**Finding the thickness of a film with (10-10) faces at which Na3P (P6_3/mmc) reaches a target surface energy**

At which thickness of a film with (10-10) faces the surface energy of Na3P (P6_3/mmc) comes to 0.86 J/m², within 0.02 J/m², is settled here by calculations with r2SCAN in GPAW 26.7.0. Within this work, runs are possible at 4.3, 8.5, 12.8 and 17.1 Å and at no other settings.

With 12.8 Å as the first setting, the result is 0.91 J/m².

Since the value is too high and one run alone cannot show the direction, a second run follows at 8.5 Å, giving 0.85 J/m². Here the tolerance is met, and the search stops after two runs in total.